# A screen of crystals of space group Pm by mean nearest-neighbour distance

This brief searches 10 crystals of space group Pm for one whose mean nearest-neighbour distance is 3.0310 Å, to within 0.0100 Å. Each candidate is calculated in turn with rev-vdW-DF2, using VASP 6.6.1.

The candidates and their known values of the mean atomic mass are given below.

| candidate | mean atomic mass (u) |
|---|---|
| Ge2Pb2Te2SeS | 115.74 |
| Sn2TeSe2S | 92.50 |
| Sn4Te2Se3SO2 | 85.92 |
| WMo3Te6Se2 | 116.27 |
| NbW2MoTe3S5 | 91.64 |
| Nb3WTe7S | 115.65 |
| W3MoTe3SeS4 | 103.12 |
| TaWSe2S2 | 97.81 |
| SnPb3TeSe3 | 138.10 |
| W3MoTeSe2S5 | 91.11 |

The choice here is guided by earlier results for crystals of space group Pm: a higher mean atomic mass mostly comes with a larger mean nearest-neighbour distance. The first candidate is Nb3WTe7S, and its mean nearest-neighbour distance comes out as 2.7287 Å. This is too low, so a crystal with a higher mean atomic mass is tried next: SnPb3TeSe3, whose mean atomic mass is 138.10 u. It gives 3.0274 Å. This crystal meets the target within the tolerance, which ends the search after two runs.